Using SCC-DFTB+LJ in DFTB+, we seek the thickness of a hydrogen-capped film with (111) faces for which the minimum direct gap of C (diamond) comes to 7.70 eV, allowing a tolerance of 0.05 eV. Because the runs could be performed only at 4.1, 6.2, 8.2 and 10.3 Å, the search for the wanted value is restricted to these settings.

The search opens with a run at 8.2 Å, which gives 7.44 eV. Since the value is too low and one point gives no direction, we try 4.1 Å next, which yields 8.22 eV.

With the target bracketed by the runs at 4.1 Å and 8.2 Å, the next calculation at 6.2 Å gives 7.71 eV. The result falls within the tolerance, which ends the search after three runs.